## Exercise: choosing among crystals of three elements by mean nearest-neighbour distance

Among 16 crystals of three elements, we seek a mean nearest-neighbour distance of 2.472 Å, within 0.050 Å. Each trial is one PBEsol+D3(BJ) calculation in GPAW. For each candidate, the mean atomic mass is given:

<table>
<tr><th>candidate</th><th>structure</th><th>mean atomic mass (u)</th></tr>
<tr><td>GaAlSb2</td><td>P-4m2</td><td>85.1</td></tr>
<tr><td>AlAuTe2</td><td>I-42d</td><td>119.8</td></tr>
<tr><td>Ga8Se5S3</td><td>P3m1</td><td>65.6</td></tr>
<tr><td>ZnSnN2</td><td>P-6m2</td><td>53.0</td></tr>
<tr><td>CdHg3Te4</td><td>P-43m</td><td>153.1</td></tr>
<tr><td>LiAlO2</td><td>P6_3/mmc</td><td>16.5</td></tr>
<tr><td>MgZnO2</td><td>R3m</td><td>30.4</td></tr>
<tr><td>LiAlO2</td><td>R-3m</td><td>16.5</td></tr>
<tr><td>AlHO2</td><td>Pnnm</td><td>15.0</td></tr>
<tr><td>NaInCl4</td><td>R-3m</td><td>46.6</td></tr>
<tr><td>AlHO2</td><td>Pmmn</td><td>15.0</td></tr>
<tr><td>GaAlAs2</td><td>R3m</td><td>61.6</td></tr>
<tr><td>MgSiN2</td><td>R3m</td><td>20.1</td></tr>
<tr><td>AlGa2Sb3</td><td>P3m1</td><td>88.6</td></tr>
<tr><td>LiZnSb</td><td>half-Heusler</td><td>64.7</td></tr>
<tr><td>Li2AuGe</td><td>F-43m</td><td>70.9</td></tr>
</table>

For crystals of three elements, earlier results show that those with a higher mean atomic mass mostly have a larger mean nearest-neighbour distance, so the choice follows mean atomic mass.

Calculating GaAlSb2 first yields a mean nearest-neighbour distance of 2.626 Å.

Too high, so the next pick has a lower mean atomic mass: Li2AuGe, 70.9 u, giving 2.626 Å.

Since the value is too high, GaAlAs2 follows, its mean atomic mass being lower at 61.6 u. It yields 2.439 Å.

Its value matches 2.472 Å within the tolerance, so this is the crystal looked for.